# Tuning the lattice parameter b of Ti3Cu5IrW (Amm2) by pressure

Calculations with LDA in SIESTA 5.4.2 were used to determine at which pressure the lattice parameter b of Ti3Cu5IrW (Amm2) came to 4.32 Å, within 0.01 Å. Runs were possible at 0, 2, 4, 6 and 8 GPa and at no intermediate or further settings.

The first value obtained, at 2 GPa, was 4.30 Å. The value so far was too low. Since pressure usually shortens the lattice parameters, the next run used 0 GPa, which gave 4.32 Å. Since this fell within the tolerance, the search stopped after two runs.